Share of Cd replaced by Mg as a handle on the band gap of Cd3Se2S (Cmc2_1)

We look for the share of Cd replaced by Mg at which Cd3Se2S (Cmc2_1) has a band gap of 2.14 eV, within 0.10 eV, using LDA in SIESTA 5.4.2. We can run the calculations at 0, 33.3, 66.7, 83.3 and 100 %, and at no other settings.

We start at 0 % and obtain 0.82 eV. Starting from an extreme setting gave a value that is too low. That leaves settings on one side only, and the next run, with 66.7 %, gives 2.13 eV. That is within the tolerance, which ends the search after two runs.